We searched 15 crystals of three elements for one with a minimum direct gap of 1.71 eV (within 0.30 eV). Candidates were calculated one after another with HSE06@PBE in GPAW. Structure relaxation had been done in advance, with PBEsol.

The mean atomic mass was already known for every candidate and is listed below.

| candidate | structure | mean atomic mass (u) |
|---|---|---|
| ZrSi2N4 | P2_1/m | 29.06 |
| CaSO4 | P6_222 | 22.69 |
| TaNbO5 | Pmm2 | 50.55 |
| Ga2CdO4 | Cc | 45.12 |
| SiCO4 | P2_1 | 17.35 |
| ZnSnP2 | I-42d | 61.51 |
| Ga2PbO4 | Cc | 58.66 |
| ZrSnO4 | Cmmm | 45.66 |
| Na2PtF6 | P-3m1 | 39.45 |
| YAlN2 | R-3m | 35.98 |
| LiLuO2 | I4_1/amd | 53.48 |
| ZrSiO4 | Cmmm | 30.55 |
| GaAlAs2 | P2/m | 61.64 |
| SiCO4 | P6_3mc | 17.35 |
| GaIn3P4 | Amm2 | 67.26 |

Earlier results for crystals of three elements showed that those with a higher mean atomic mass mostly have a smaller minimum direct gap. This guided the choice of candidates. The first candidate was Ga2PbO4, and its minimum direct gap came out as 4.77 eV. Since the result was too high, we chose GaIn3P4, with a higher mean atomic mass (67.26 u). Its result was 1.34 eV. A linear estimate gave about 66.33 u for the mean atomic mass. The closest candidate left was GaAlAs2, with 61.64 u, and it came out at 0.67 eV. Against the rule of thumb, GaAlAs2 took the result further from the target. The mean atomic mass alone did not decide it, and we continued. Since the result was too low, we chose ZnSnP2, with a lower mean atomic mass (61.51 u). Its result was 1.67 eV. This crystal met 1.71 eV, which ended the search after four runs.